The question was at which biaxial strain in the (001) plane the in-plane stress of Si3GeSn2 (Imm2) would reach 1.4 GPa, within 0.2 GPa, and we answered it with PBE calculations in VASP 6.6.1. Only the settings -2, -1, +1 and +2 % are admissible for the calculations.

We started at +1 % and got 1.0 GPa. At this point the value was too low. We knew that more stretching needs more tensile stress, so we moved to +2 %, which gave 2.0 GPa. We had bracketed 1.4 GPa between the neighbouring settings +1 % and +2 %, but both results missed it by more than the tolerance. +1 % was the closer, with 1.0 GPa. If we drew a straight line between the two, it met the target at around +1.4 %.